To find the biaxial strain in the (10-10) plane that gives Cs2PtC2 (P-3m1) a density of 5.528 g/cm³ within 0.005 g/cm³, I ran r2SCAN calculations in VASP. Runs are possible only at -2.25, -1.5, -0.75 and 0 %.

Starting at 0 % gives 5.485 g/cm³.
The value so far is too low. Since stretching a crystal usually lowers its density, the next run was -1.5 %, which gave 5.567 g/cm³.
From a straight line through the last two points, the target falls at about -0.79 %. At -0.75 %, the nearest setting, the result is 5.529 g/cm³.
That is within the tolerance of the target, so the search ends here.